For PdPtSi2 (Pmn2_1), the strain along [100] under uniaxial stress that brings the uniaxial stress to 1.28 GPa within 0.10 GPa was sought through calculations with PBEsol in VASP. Results can be obtained at -1, -0.5, +0.5 and +1 %, and at no other settings.

The first run, at -1 %, gave -1.10 GPa. Because more stretching needs more tensile stress, a value that is too low indicates on which side the next setting should lie. Accordingly, -0.5 % was tried, with a result of -0.58 GPa. A straight line through the last two runs reaches the target at about +1.29 %. The nearest available setting, +1 %, gave 1.28 GPa. The target of 1.28 GPa was thus met within the tolerance, and no further runs were made.